Tuning the volume per atom of Hf3TiO8 (P2/m) by biaxial strain in the (100) plane

This study addressed the biaxial strain in the (100) plane required for a volume per atom of 12.18 Å³ in Hf3TiO8 (P2/m), within 0.01 Å³. The volume per atom was calculated with MACE-MPA-0 using MACE. Only the settings -0.5, 0, +0.5 and +1 % were available for the calculations.

A first calculation was performed at +0.5 % and yielded 12.26 Å³. The result was too high, so the next setting was taken on the side indicated by the relation that stretching a crystal usually gives it more volume. -0.5 % was then calculated, giving 12.16 Å³. Because the target lay between the results at -0.5 % and +0.5 %, the search continued at 0 %, which gave 12.21 Å³. Although the target of 12.18 Å³ lay between the results for the neighbouring settings -0.5 % and 0 %, neither was within the tolerance, and the search therefore found no suitable setting. The best result was 12.16 Å³, for -0.5 %. Interpolating linearly between the two gave an estimate of about -0.30 %.

All runs described above are listed below in the order in which they were carried out.

```
strain (%)  volume per atom (Å³)
0.5                        12.26
-0.5                       12.16
0                          12.21
```